The aim is a maximum atomic spin moment of 0.09 μB for TiRuO4 (P2_1/c), within 0.01 μB. The pressure required is searched for with BLYP in SIESTA. Prior to these calculations, the structures had been relaxed with PBEsol. Calculations are available for 0, 2.5, 5 and 10 GPa only.

Starting at 0 GPa, a value of 0.20 μB is obtained. A value that is too high was obtained in the first run, which used the extreme setting. Only one side is therefore left, and 5 GPa is run next, giving 0.15 μB. From the last two runs, a straight line suggests about 11.0 GPa. The closest setting available is 10 GPa, which yields 0.09 μB. With this, the tolerance is satisfied. In total, three runs were made.